Goal: among 17 crystals of space group P4mm, find one whose density is 11.87 g/cm³ within 0.40 g/cm³. Calculations use PBE in VASP, one crystal at a time. The mean atomic mass of each candidate is already known:

| candidate | mean atomic mass (u) |
|---|---|
| RbReB2 | 73.32 |
| Al2GaP2 | 37.13 |
| HgPt3Ru | 177.38 |
| Sc3B2N | 28.42 |
| B3As2 | 36.45 |
| Li3SeF | 23.76 |
| Be6S | 12.30 |
| ZnBe4Se | 30.07 |
| MgBe2Te3 | 70.85 |
| SiB6 | 13.28 |
| Al3RuGe2 | 54.55 |
| LiS3 | 25.78 |
| BeS | 20.54 |
| Tl3ICl2 | 135.16 |
| Cd3O2 | 73.85 |
| SrNiPt3 | 146.31 |
| Sn3PbO4 | 78.42 |

Earlier results for crystals of space group P4mm show that a higher mean atomic mass mostly goes with a higher density. This guides the choice. We start with Al2GaP2, which gives 3.09 g/cm³. This is too low, so we pick a crystal with a higher mean atomic mass: HgPt3Ru, at 177.38 u. It gives 11.85 g/cm³. This crystal is the one we were looking for.